# Searching crystals that contain silver for a crystal with a target density

Among 15 crystals that contain silver, I searched for one whose density is 10.30 g/cm³ to within 0.20 g/cm³. Each candidate was calculated separately with vdW-DF-C09 in SIESTA 5.4.2. Below, each candidate is shown with its mean atomic mass, known in advance.

| candidate | mean atomic mass (u) |
|---|---|
| Ag9Au5 (P3m1) | 139.7 |
| InAg3 (Cu3Au type) | 109.6 |
| AgSn (CsCl type) | 113.3 |
| La2Al4Ni3Ag3 (Amm2) | 73.8 |
| AgGaS2 (I-42d) | 60.4 |
| Mg2AgAu (P4/mmm) | 88.4 |
| InAg7AuPb (Pm) | 127.4 |
| NiAg2PdSn4 (P-3m1) | 107.0 |
| MgScAg2 (Heusler) | 71.3 |
| CdAg2S2 (P-3m1) | 78.5 |
| GaAgSe2 (I-42d) | 83.9 |
| ZnAg2GeTe2Se2 (P1) | 95.9 |
| CdAg (CsCl type) | 110.1 |
| Zn3Ag5 (Amm2) | 91.9 |
| NbAg5Sn2 (Pmm2) | 108.7 |

For crystals that contain silver, earlier results show that a higher mean atomic mass mostly goes with a higher density, and I choose the next candidate on that basis. Starting candidate: AgGaS2, result 4.66 g/cm³. Since the value falls short of the target, I took CdAg, whose mean atomic mass is higher at 110.1 u. The result was 10.10 g/cm³. With this result inside the tolerance, I have found the crystal, after two runs.